Crystals that contain zinc: identification of a crystal with a specified effective electron mass

Which of 15 crystals that contain zinc has an effective electron mass of 0.246 mₑ within 0.020 mₑ? To answer this, the effective electron mass was calculated candidate by candidate using PBEsol in the unnamed plane-wave code.

The table below lists the minimum direct gap of each candidate as known from earlier calculations.

```
candidate           structure  minimum direct gap (eV)
Zn2AlAgSe4              I-42m                      1.0
Mg3Zn2CdTe6              P31m                      1.3
Zn3Be2SeS4                R3m                      2.1
Zn8Se3S5                 P3m1                      1.4
ZnTlF3       cubic perovskite                      3.9
ZnGeO2                   R-3m                      0.6
MgZn4S5                 I-4m2                      2.2
Ca3Zn2O5                 R-3m                      2.9
Zn4SiSnO8                 I-4                      1.8
ZnGePbSe4                 I-4                      1.1
Mg2Zn3CdO6               P3m1                      1.3
Mg2Zn2SeS3               P3m1                      1.8
Zn3PbTe4               P6_3mc                      1.0
ZnHgPb2S4                  Cm                      0.9
Zn2Cd3Se2S3               R3m                      0.7
```

For crystals that contain zinc, earlier results indicate that the effective electron mass tends to be larger when the minimum direct gap is larger. This was used to select the next candidate.

Starting with ZnGeO2, the effective electron mass comes out as 0.160 mₑ. The result is too low. The next candidate, Zn2AlAgSe4, has a larger minimum direct gap (1.0 eV) and gives 0.102 mₑ. Zn2AlAgSe4 moved the result away from the target. The minimum direct gap thus does not fully govern the outcome, and the search was continued. Since the value falls short of the target, Zn4SiSnO8 was taken next because of its larger minimum direct gap of 1.8 eV. The result is 0.256 mₑ. The result matches the target of 0.246 mₑ within the tolerance, so this is the crystal sought.